The task is to find, among 13 crystals that contain aluminium, a crystal whose density is 4.2 g/cm³ within 0.1 g/cm³. The calculations use PET-MAD-S 1.6 in UPET 0.3.1. They are done one candidate at a time. The table gives the known mean atomic mass of each candidate:

```
candidate             mean atomic mass (u)
Al2AgAuS4 (I-4)                      60.88
YAl2GaN4 (P3m1)                      33.58
AlInAsN (P3m1)                       57.68
Al2GaSb2P (I-4m2)                    66.36
AlIn4As2P3 (R3m)                     72.90
InAlN2 (Pmn2_1)                      42.45
NaAlH4 (I4_1/a)                       9.00
YAlN2 (P4/mmm)                       35.98
Sc4Al2GaN7 (I4mm)                    28.68
Y2Sc2Al3N7 (R-3m)                    31.91
ScAlN2 (Pmmn)                        24.99
TiAlIrRu (P4mm)                      92.03
Al2In6Sb2As5P (Imm2)                 87.00
```

The trend holds within crystals that contain aluminium. Earlier results link a higher mean atomic mass to a higher density in most cases. So the mean atomic mass guides the choice.

The search begins with Sc4Al2GaN7, which gives 4.6 g/cm³.

The result is too high. ScAlN2 has a lower mean atomic mass, namely 24.99 u. It comes out at 4.2 g/cm³.

The target was 4.2 g/cm³. This crystal meets it, so the search stops here.